# Matching a desired maximum zone-centre phonon frequency without LO shift within a set of crystals that contain tantalum

The task is to pick, from 13 crystals that contain tantalum, a crystal with a maximum zone-centre phonon frequency without LO shift of 386 cm⁻¹ within 20 cm⁻¹. We calculate the maximum zone-centre phonon frequency without LO shift with MACE-MPA-0 in MACE 0.3.16, one candidate at a time.

The table below lists the mean nearest-neighbour distance of each candidate, taken from earlier calculations.

| candidate | mean nearest-neighbour distance (Å) |
|---|---|
| Ta4GeSnC4 (Imm2) | 2.1239 |
| Ta3Co7Mo3 (R3m) | 2.4748 |
| Ca2ScTaO6 (Pmm2) | 2.0354 |
| Ti3TaSi3Ge (Pmm2) | 2.5841 |
| ScTaPb2O6 (Amm2) | 2.0642 |
| TaSnPb2O6 (P4/mmm) | 2.1901 |
| CaTa2Pb2 (P4/nmm) | 2.9705 |
| TaNbSiC (R3m) | 2.3242 |
| TiTaVC (R3m) | 2.3124 |
| Ta2NbP3 (Pmc2_1) | 2.4677 |
| Ta4Al3C6 (P6_3/mmc) | 2.0932 |
| TaRuGe (P4/nmm) | 2.5471 |
| TaNb2 (I4/mmm) | 2.8684 |

Earlier results help here. Among crystals that contain tantalum, those whose mean nearest-neighbour distance is larger mostly have a maximum zone-centre phonon frequency without LO shift that is lower, and this guides the choice.

1. Starting with Ca2ScTaO6, we obtain 794 cm⁻¹.
2. The result is too high. Following the rule of thumb, we pick Ti3TaSi3Ge, which has a larger mean nearest-neighbour distance of 2.5841 Å, and obtain 369 cm⁻¹.

This crystal is the one we were looking for, found after two runs.